**On the biaxial strain in the (001) plane required for a given band gap of CsSnBr3 (cubic perovskite)**

For CsSnBr3 (cubic perovskite), the biaxial strain in the (001) plane is sought at which the band gap comes to 0.371 eV, within 0.007 eV. Each run is a calculation with PBEsol in GPAW 26.7.0. The set of settings at which calculations were possible is limited to 0, +0.8, +1.6 and +2.4 %.

Calculated at 0 %, the value is 0.232 eV. A value that is too low at an extreme setting leaves only one direction open. Accordingly, +0.8 % was examined next, and it gave 0.283 eV. Drawing a straight line through the two most recent results suggests about +2.18 %. The run is therefore made at +2.4 %, the nearest available setting, and yields 0.375 eV. This value meets the target of 0.371 eV within the tolerance, so no further runs are required.